# The share of Sc replaced by Ga at which Sc2O3 (R-3) reaches a given formation energy

This part of the data set asks at which share of Sc replaced by Ga the formation energy of Sc2O3 (R-3) reaches -2.89 eV/atom, within 0.09 eV/atom. The answer comes from calculations with PBEsol in VASP. Within this data set, results can only be looked up at 0, 25, 50, 75 and 100 %.

Starting at 25 %, the calculation gives -3.13 eV/atom. Too low so far. A second point is needed to find the direction, and the run at 50 % gives -2.70 eV/atom. The results for 25 % and 50 % bracket the target of -2.89 eV/atom. These are neighbouring settings, and neither gives a result inside the tolerance. The best available is 50 %, which gives -2.70 eV/atom. Drawing a straight line between the two results, the target would be reached at about 39 %.